We determine, through calculations with PBE in VASP, the strain along [0001] under uniaxial stress at which the uniaxial stress of MgSnAs2 (R3m) equals -1.048 GPa within 0.200 GPa. Only the settings -3, -1.5, +1.5 and +3 % were available for the calculations, and any answer must be drawn from them.

At -3 %, the initial run gives -1.832 GPa.

The value so far was too low. Because more stretching needs more tensile stress, the next run used -1.5 %, which gave -0.930 GPa. The value is therefore acceptable, and the search concludes after two runs in total.